Dependence of the band gap of C (diamond) on thickness of a hydrogen-capped film with (111) faces

At what thickness of a hydrogen-capped film with (111) faces does the band gap of C (diamond) reach 3.11 eV within 0.03 eV? Runs with r2SCAN+rVV10 in VASP settle this. Before these calculations, the geometries were relaxed with r2SCAN. Calculations are available only at 4.1, 10.3, 16.5 and 22.6 Å, so the answer must be chosen from these settings.

At 22.6 Å, the starting point, the result is 2.88 eV. The value from the first run, made at a limiting setting, falls below the target. The search therefore continues on the only side left, where 10.3 Å gives 3.09 eV. The result is within the tolerance, which ends the search after two runs.